## Matching a wanted transverse speed of sound among crystals that contain molybdenum

Which of 14 crystals that contain molybdenum has a transverse speed of sound of 3.45 km/s, within 0.08 km/s? To answer this, the candidates are calculated one at a time with PET-MAD-S 1.6 in UPET.

The mean atomic mass is already known for all candidates. It is given in the table below.

```
candidate,mean atomic mass (u)
WMoSiGe3 (Cm),87.63
Ti2TaMo3 (P4/mmm),94.09
HfTiW2Mo2 (Imm2),130.99
TaMo3N4 (P2/m),65.60
Zr2WMo3N6 (Cm),61.52
VMoN2 (Pnnm),43.73
Ta2Mo5 (I4/mmm),120.24
TaMo3C4 (Pm-3m),64.61
NbMo3N4 (P-3m1),54.60
WMoO6 (P4/mmm),46.97
TaMoC2 (C2/m),75.23
WMoC (P2_1/c),97.27
NbWMo2 (Heusler),117.16
WMoS3O (Amm2),65.33
```

The choice is guided by earlier results. For crystals that contain molybdenum, those with a higher mean atomic mass mostly show a lower transverse speed of sound.

1. The first calculation is for Ti2TaMo3. Its transverse speed of sound is 1.97 km/s.
2. This lies below the target. A crystal with a lower mean atomic mass is tried next: WMoO6, at 46.97 u. The result is 4.51 km/s.
3. A straight line through the last two results puts the target at a mean atomic mass of about 66.63 u. Of the candidates left, TaMo3N4 comes nearest, at 65.60 u. It gives 3.93 km/s.
4. By a linear estimate, the target needs a mean atomic mass of about 81.02 u. Among the remaining crystals, TaMoC2 is closest (75.23 u). It gives 3.40 km/s.

So this crystal meets the target of 3.45 km/s. The search stops.